Among 13 crystals of two elements, the aim is one with a density of 6.621 g/cm³, within 0.400 g/cm³. Candidates are calculated one after another with r2SCAN+D3(BJ)+SOC in the unnamed code. The mean atomic mass of each candidate is already known and is listed below.

| candidate | structure | mean atomic mass (u) |
|---|---|---|
| MgTe | rock salt | 75.95 |
| Zr2C | R-3m | 64.82 |
| Ta2C | R-3m | 124.64 |
| AlSb | Cmcm | 74.37 |
| ZnS | zinc blende | 48.72 |
| AuSn4 | Ccce | 134.36 |
| HfO2 | P4_2/mnm | 70.16 |
| Hf2C | R-3m | 123.00 |
| ZnTe | zinc blende | 96.49 |
| PtSi2 | Pnnm | 83.75 |
| Sn3N4 | I-43d | 58.88 |
| PtGe2 | Pnnm | 113.45 |
| Ta2C | Pnnm | 124.64 |

Earlier results for crystals of two elements show that those with a higher mean atomic mass mostly have a higher density. I used this to choose the candidates.

Ta2C (R-3m) comes first. The calculation gives 15.048 g/cm³.

The value is too high, so a lower mean atomic mass is needed. Sn3N4, at 58.88 u, gives 6.675 g/cm³.

This is the crystal I was looking for, so the search ends here.